### Biaxial strain in the (001) plane as a control on the band gap of Si3GeO8 (Immm)

Using PBE in CP2K, the biaxial strain in the (001) plane is varied until the band gap of Si3GeO8 (Immm) lies within 0.020 eV of 3.019 eV. The available settings were limited to 0, +0.75, +1.5 and +2.25 %.

With the setting at 0 %, the first result is 3.333 eV. Starting at the edge of the range produced a result that was too high. The search therefore continues on the one remaining side with +1.5 %, for which the calculation gives 3.006 eV. That result lies close enough to 3.019 eV, so no further run is needed.